**Picking from crystals that contain sodium by minimum direct gap**

The question now is which of 16 crystals that contain sodium has a minimum direct gap of 5.4 eV, to within 0.2 eV. I calculate the minimum direct gap with r2SCAN in VASP 6.6.1, one candidate at a time.

For each candidate the mean nearest-neighbour distance is already available from earlier calculations. I list them here.

```
candidate             structure  mean nearest-neighbour distance (Å)
NaTlSe2                    R-3m                                2.901
NaPbI3         cubic perovskite                                3.420
Na2CO3                     C2/m                                1.661
Ba2Na2CS                  P-6m2                                2.814
NaLaHf2O6                  Amm2                                2.139
NaLiTe2                P6_3/mmc                                2.996
NaIn2CuTe2Se2                C2                                2.583
Na3AlP2                    Ibam                                2.630
Na3ScF6                   Fm-3m                                2.199
Na3TeF                    Pm-3m                                2.522
NaTi2BiO6                P4/mmm                                2.080
NaNb2AgO6                    R3                                1.995
NaLaHfPbO6                F-43m                                2.214
Na2TaNbO6                  P4mm                                2.050
Na2MgC2O6                   R-3                                1.549
NaAlO2                    Fd-3m                                2.111
```

For crystals that contain sodium, I know from earlier results that the minimum direct gap mostly falls as the mean nearest-neighbour distance rises. Where I need a smaller minimum direct gap, I pick a candidate whose mean nearest-neighbour distance is larger. Starting with NaAlO2, I get 2.1 eV. The value falls short, so I look for a smaller mean nearest-neighbour distance and pick Na2MgC2O6, at 1.549 Å. Its result is 5.3 eV. That meets the target 5.4 eV within the tolerance, so the search ends with this crystal.